At which share of Sr replaced by Ca does the lattice parameter a of Sr2HgSn (I4/mmm) reach 5.4221 Å, within 0.0100 Å? We answer this with PET-MAD-S 1.6 calculations in UPET 0.3.1. Runs can be carried out at 0, 25, 50, 75 and 100 % but not in between or beyond these settings.

Our first run is at 0 % and gives 5.6558 Å. Next came 50 %, which gave 5.5321 Å. It was chosen because the first run, made at the outermost setting, had produced a value that was too high, leaving only the settings on one side.

A linear estimate from the last two results puts the target near 94 %. We therefore run at 100 %, the closest available setting, and obtain 5.4157 Å. This meets the tolerance, and the search ends here, having taken three runs in total.